This workflow searches 16 crystals of two elements for one whose longitudinal speed of sound equals 5.508 km/s to within 0.100 km/s, calculating candidates one after another with MACE-MPA-0 in MACE.

The following table gives the mean nearest-neighbour distance of the candidates, taken from calculations made earlier.

| candidate | mean nearest-neighbour distance (Å) |
|---|---|
| FeNi2 (Pmmm) | 2.4914 |
| CaGe2 (CdI2 type) | 2.7221 |
| CaSn3 (Cu3Au type) | 3.3753 |
| SrO2 (I4/mmm) | 1.8724 |
| Mn2Si5 (P4/mmm) | 2.3626 |
| Co3Ru (Cu3Au type) | 2.5506 |
| NbMo (Cmme) | 2.7303 |
| ZrPt8 (I4/mmm) | 2.8172 |
| PtBi (NiAs type) | 2.8513 |
| Pd4Mo (I4/m) | 2.7502 |
| LuAl5 (P6/mmm) | 2.7803 |
| V7Pt (Im-3m) | 2.6028 |
| HfO2 (I4_1/amd) | 2.0721 |
| HfRu (CsCl type) | 2.8095 |
| Cu7Mo6 (R-3m) | 2.4948 |
| Co3Se4 (Fd-3m) | 2.3211 |

Since, among crystals of two elements, the longitudinal speed of sound has mostly been lower where the mean nearest-neighbour distance is larger, the workflow takes this into account when choosing the next candidate.

The first calculation, for PtBi, yields 3.111 km/s. This is too low, so the next candidate should have a smaller mean nearest-neighbour distance. The choice is HfO2, whose mean nearest-neighbour distance is 2.0721 Å, and it gives 5.253 km/s. The linear estimate from the last two results is a mean nearest-neighbour distance of about 1.9793 Å. Among those left, SrO2 lies closest (1.8724 Å) and gives 5.519 km/s. Since the result lies within the tolerance around the target of 5.508 km/s, this crystal is the one sought, and the search is complete.